Calculations with PBE in GPAW are used to find the biaxial strain in its plane at which the mean nearest-neighbour distance of CdF2 (single layer) comes to 2.2857 Å, allowing a deviation of 0.0010 Å. Only the settings 0, +1, +2 and +3 % are accessible to calculation.

A first calculation at 0 % yields 2.2769 Å. At this stage the result is too low. It is known that stretching a crystal usually moves its atoms apart, and the search therefore moves to +2 %, where the value is 2.2938 Å. Drawing a straight line through the two most recent results, one expects the target at roughly +1.0 %. At +1 %, the nearest setting to this, the value is 2.2852 Å. The result is thus close enough to the target, and the search is complete after three runs.